Which of 10 crystals that contain phosphorus has a band gap of 8.4 eV, within 0.4 eV? We calculate the band gap for one candidate at a time, with GLLB-SC in GPAW. Before these calculations, the structures had been relaxed with PBEsol.

For each candidate, the table shows its known mean atomic mass.

\begin{tabular}{lrr}
\hline
candidate & structure & mean atomic mass (u) \\
\hline
BPO4 & I-4 & 17.63 \\
NaPF6 & Fm-3m & 20.99 \\
Ga4As3P & Amm2 & 66.83 \\
AlPO4 & I-4 & 20.33 \\
In2AsP & F-43m & 83.88 \\
GaPO4 & I-4 & 27.45 \\
Ga3As2P & Imm2 & 65.00 \\
Ga4SbAsP2 & Cm & 67.19 \\
Zn3P2O8 & P2\_1/c & 29.70 \\
BaLiGaP2 & I-4m2 & 55.19 \\
\hline
\end{tabular}

A rule of thumb guides the next pick. In earlier results for crystals that contain phosphorus, those with a higher mean atomic mass mostly have a smaller band gap.

We start with Ga4As3P. The result is 1.4 eV. That is too low. So the next crystal should have a lower mean atomic mass. We pick Zn3P2O8, with 29.70 u. It gives 6.4 eV. Too low. AlPO4 has a lower mean atomic mass, namely 20.33 u, so it comes next. It gives 10.3 eV. Fitting a straight line to the last two results gives a mean atomic mass of about 24.89 u. So GaPO4 is next, at 27.45 u. Its result is 8.4 eV. That matches the target of 8.4 eV. The search ends here, after four runs.